Searching films that contain aluminium for a target ionisation energy

This page records a search among 13 films that contain aluminium for an ionisation energy of 6.08 eV (tolerance 0.06 eV). Calculations were done one by one with HSE06@PBE in GPAW. All structures come from an earlier relaxation with PBEsol. Earlier calculations already give the band gap for all candidates. Here they are:

```
candidate         crystal structure                     film  band gap (eV)
AlGa4N5(10-10)                    –  14 Å, Al at the surface            3.0
AlBPN(11-20)                    R3m                    9.5 Å            1.9
Al5As4P(010)                     Cm                    8.0 Å            1.8
Al4GaP5(100)                    I-4                   13.0 Å            1.4
Al2SbAs(11-20)                 P3m1                    4.2 Å            2.3
Al3Ga2As3P2(010)                 Cm                    4.0 Å            2.6
Al5GaN6(10-10)                    –   9 Å, Al at the surface            4.1
AlGaO3(11-20)                   R3c                    7.3 Å            4.0
Al3SbAs2(100)                  Imm2                    6.2 Å            0.7
Al2Ga3AsP4(010)                  Cm                    3.9 Å            2.7
GaAl3N4(010)                     Cm                    4.7 Å            3.1
AlGaInN3(001)                  P2_1                   14.7 Å            2.8
Al3As2P(010)                     Cc                   17.9 Å            1.6
```

In earlier results for films that contain aluminium, the ionisation energy is mostly higher when the band gap is larger. This trend guides the choice. I started with GaAl3N4(010), which gives 6.29 eV. Since the result is above the target, I picked AlGaInN3(001), with a smaller band gap of 2.8 eV. Its result is 6.98 eV. AlGaInN3(001) did not follow the rule of thumb and moved away from the target, so band gap alone does not decide it. The search goes on. To bring the value down I chose Al3As2P(010), with a smaller band gap (1.6 eV). It gives 5.85 eV. Drawing a straight line through the last two results points to a band gap near 1.8 eV. I ran Al5As4P(010), with 1.8 eV, and got 5.85 eV. To bring the value up I chose Al2SbAs(11-20), with a larger band gap (2.3 eV). It gives 5.82 eV. For Al2SbAs(11-20) the value went the wrong way despite its band gap. The rule of thumb does not hold every time, and I carried on. To bring the value up I chose Al3Ga2As3P2(010), with a larger band gap (2.6 eV). It gives 6.05 eV. This crystal fits the target within the tolerance, and I stopped the search after six runs.